For Si7Sn3 (R3m), the density is to be brought to 3.728 g/cm³, within 0.007 g/cm³, by choice of biaxial strain in the (0001) plane. Each run is a calculation with PBEsol in VASP. Admissible settings: -0.75, 0, +0.75 and +1.5 %. No intermediate values can be computed.

At 0 %, the first run yields 3.817 g/cm³. With the value too high, the next setting is chosen on the side indicated by physics: stretching a crystal usually lowers its density. This gives +1.5 %, with the result 3.730 g/cm³. The deviation from the target 3.728 g/cm³ is within the tolerance. The search ends here.